**Looking through crystals that contain beryllium for a given transverse speed of sound**

The question is which of 8 crystals that contain beryllium reaches a transverse speed of sound of 2.8 km/s within 0.2 km/s. Each candidate gets its own PBEsol calculation in Quantum ESPRESSO 7.5. I list the volume per atom of each candidate here, as known from earlier calculations.

| candidate | structure | volume per atom (Å³) |
|---|---|---|
| BeO | wurtzite | 6.9 |
| ZnBeTeSe | P3m1 | 22.1 |
| BeSe | wurtzite | 16.8 |
| BeS | wurtzite | 14.2 |
| Be3CdTe4 | P-43m | 24.9 |
| BeO | P4_2/mnm | 7.1 |
| Zn2BeS3 | P3m1 | 17.5 |
| ZnBeHgTe3 | P3m1 | 28.1 |

Earlier results for crystals that contain beryllium show that those with a larger volume per atom mostly have a lower transverse speed of sound. I use this to guide the choice.

1. The first run, on BeO (wurtzite), gives 7.1 km/s.
2. That is too high, so I take a crystal with a larger volume per atom: ZnBeTeSe, with 22.1 Å³. It gives 2.5 km/s.
3. Too low, so I move to a smaller volume per atom and pick Zn2BeS3 (17.5 Å³). The result is 3.3 km/s.

I made three runs in total and stop here. The volume per atom of the wanted crystal should lie between 17.5 Å³ and 22.1 Å³, according to the results and the guiding rule, yet no candidate left to try falls between those values. The closest I came was 2.5 km/s, for ZnBeTeSe.